KBr (rock salt): vary pressure until the lattice parameter a is 6.073 Å (tolerance 0.020 Å). Calculated with PBEsol using VASP. Runs are available only at 0, 1.5, 3 and 6 GPa.

At 1.5 GPa: 6.385 Å. 3 GPa was chosen next because pressure usually shortens the lattice parameters and the value so far is too high. It gives 6.262 Å. Estimate by straight line: 5.3 GPa. Next run at 6 GPa: 6.087 Å. The result is close enough to 6.073 Å. Search ends.